Goal: find the pressure at which the density of Ti2TaCu3 (P3m1) reaches 9.528 g/cm³, within 0.040 g/cm³. Calculated with PBEsol in GPAW 26.7.0. Settings are limited to 0, 5, 10 and 15 GPa. Other values cannot be run.

Run 1, at 0 GPa, gives 8.959 g/cm³. Value too low at this point. Pressure raises the density, so we try 5 GPa next. The run gives 9.268 g/cm³.

A line through the last two points hits the target near 9.2 GPa. Closest option is 10 GPa. Got 9.550 g/cm³. This is within the tolerance of the target. The search ends.